We want to find the biaxial strain in the plane normal to [001] at which MoSi2 (P6_222) has a pressure of 18.1 GPa, give or take 0.3 GPa. The runs use r2SCAN in the unnamed code. Only the following settings are available for runs: -4.86, -4.7, -3.6 and -2.29 %.

We start at -4.86 % and get 19.0 GPa. So far the value is too high, and stretching a crystal lowers the pressure in it. That points to -3.6 % as the next setting, and it gives 13.1 GPa. The last two results, joined by a straight line, point to about -4.67 %. Running at the nearest available setting, -4.7 %, gives 18.2 GPa. That is close enough to 18.1 GPa, and the search ends after three runs.